Which pressure gives AuSbSeS (R3m) the wanted change in volume per atom

The goal is the pressure that brings the change in volume per atom of AuSbSeS (R3m) to −10.17 %, with a tolerance of 0.40 %. The runs use PBE+D3 in CP2K. The search is limited to the settings 1, 2, 3 and 4 GPa.

We start at 1 GPa and obtain −2.86 %. Because the first run already sits at an extreme setting and its value is too high, the search can only move in one direction. The next run takes 3 GPa and yields −7.80 %. The last two runs, joined by a straight line, point to roughly 4.0 GPa. At 4 GPa, the nearest available setting, the result is −9.99 %. That is within the tolerance, which ends the search after three runs.